Which of 9 crystals that contain hafnium has an elastic constant C11 of 262 GPa, within 10 GPa? The elastic constant C11 is calculated with PET-MAD-S 1.6 in UPET, one candidate at a time. Earlier calculations give the volume per atom for every candidate, as listed below.

| candidate | structure | volume per atom (Å³) |
|---|---|---|
| ZrHfGe2O8 | I-4 | 10.387 |
| HfTaC2 | P4/mmm | 11.697 |
| Hf2GeN4 | I-42d | 12.559 |
| Hf6Ta | I4/mmm | 21.753 |
| HfTa2WC4 | R3m | 11.183 |
| HfWC2 | P4/mmm | 11.146 |
| Hf4Te3SeS4 | R3m | 27.034 |
| ZrHfNbN3 | I4mm | 11.594 |
| ZrHfSiN | R3m | 15.295 |

For crystals that contain hafnium, earlier results link the volume per atom to the elastic constant C11: where the volume per atom is larger, the elastic constant C11 is mostly lower. The choice of candidates follows this.

The first candidate is Hf4Te3SeS4, with an elastic constant C11 of 79 GPa.

Too low, so the search moves to a smaller volume per atom. Hf6Ta, with 21.753 Å³, gives 144 GPa.

A straight line through the last two points suggests a volume per atom of about 12.166 Å³, so Hf2GeN4, with 12.559 Å³, is next. It gives 300 GPa.

A straight line through the last two results puts the target at a volume per atom of about 14.799 Å³. ZrHfSiN comes nearest among those left, at 15.295 Å³, and gives 261 GPa.

This crystal meets the target of 262 GPa, so the search stops here.